The aim was to find the strain along [001] under uniaxial stress at which the volume per atom of BN (Fmm2) reached 8.91 Å³, within 0.02 Å³. This was determined by calculations with rev-vdW-DF2 in VASP. Calculations could be carried out only at -3, -2, -1 and 0 %.

The search began at -1 %, where the calculation gave 8.86 Å³. The value so far was too low. Since stretching a crystal usually gives it more volume, the next run used 0 %, which gave 8.95 Å³. The search ended without a matching setting. Between -1 % and 0 %, which were adjacent, the results bracketed 8.91 Å³ without either lying within the tolerance. The nearest value, 8.95 Å³, belonged to 0 %. A straight line through both results crossed 8.91 Å³ near -0.4 %.